Finding the pressure that gives WMoO6 (Imma) a chosen lattice parameter a

The aim is to find the pressure at which WMoO6 (Imma) has a lattice parameter a of 7.4559 Å, within 0.0020 Å. The runs use PBEsol in VASP 6.6.1. Runs can be made at 0, 1.5, 3 and 4.5 GPa only.

A first calculation at 0 GPa yields 7.4989 Å. The result so far was too high. Since pressure usually shortens the lattice parameters, the next run used 1.5 GPa. It gave 7.4844 Å. The last two runs define a straight line. It meets the target at about 4.4 GPa. The next run is at 4.5 GPa, the nearest setting. The result is 7.4550 Å. The value is within the tolerance of the target, so the search stopped.